Which share of P replaced by As gives ZnSiP2 (I-42d) the electronic permittivity we want?

The task is to find the share of P replaced by As at which ZnSiP2 (I-42d) has an electronic permittivity of 9.46, within 0.08, using r2SCAN calculations in the unnamed plane-wave code. Not every setting is open to calculation. Runs can be carried out at 0, 25, 50, 75 and 100 % only.

Starting at 75 %, the calculation gives 10.59. With the value too high and no direction yet known, the next calculation goes to 25 %. It returns 9.84. The direction was right but the distance was not, so 0 % comes next, with a result of 9.49. That meets the target within the tolerance, so no further runs are needed.